**Strain along [001] under uniaxial stress as a route to a target transverse strain in CoPt3 (Cu3Au type)**

The question here is the strain along [001] under uniaxial stress at which CoPt3 (Cu3Au type) attains a transverse strain of −0.174 %, within 0.040 %, and it is answered by calculations with PBEsol in VASP. Runs could be performed at -1, -0.5, +0.5 and +1 % and at no other settings.

Starting at +1 %, the value obtained is −0.343 %. The value so far was too low. Since a crystal that is stretched in one direction usually shrinks across it, the next run moved to +0.5 %, which gave −0.173 %. Since this is within the tolerance of the target value, the search was complete after two runs. By interpolation, the value would be exactly −0.174 % at about +0.503 %.